We seek a crystal with an electron affinity of 5.361 eV, within 0.070 eV, among 13 sheets that contain selenium. Each candidate is calculated in turn with LDA, using PySCF. Before these calculations, all structures had been relaxed with r2SCAN+D3(BJ).

For each candidate, earlier calculations provide the band gap. They are summarised below.

```
candidate            form  band gap (eV)
ZrPtSn2Se8       2 layers          0.318
WSeS         single layer          1.750
WMoSe3S          2 layers          1.146
In2TeSe          2 layers          0.707
W2SeS3       single layer          1.822
BiSbSe3          3 layers          0.288
AgSbP2Se6        2 layers          1.109
WTeSe            2 layers          0.804
GaSe         single layer          1.871
BiSb3Te3Se3  single layer          0.512
ZrHf3Se8     single layer          0.469
Bi2TeSe2     single layer          0.970
WMoSe4       single layer          1.509
```

Earlier work on sheets that contain selenium links the band gap to the electron affinity inversely. Where the band gap is larger, the electron affinity mostly falls. This guides the selection.

Bi2TeSe2 is calculated first. The result is 5.005 eV. The value falls short of the target, so the search moves to a smaller band gap. The next candidate, In2TeSe, has 0.707 eV. It yields 4.936 eV. The rule of thumb fails for In2TeSe, whose result lies further from the target. Other factors besides the band gap must play a role. The search proceeds. Since the result is too low, a candidate with a smaller band gap is chosen. ZrPtSn2Se8 has a band gap of 0.318 eV and gives 5.592 eV. Drawing a straight line through the two latest results gives a band gap of roughly 0.455 eV. Among those left, ZrHf3Se8 lies nearest, at 0.469 eV. It yields 5.321 eV. This is the crystal that was looked for. No further candidate needs to be examined.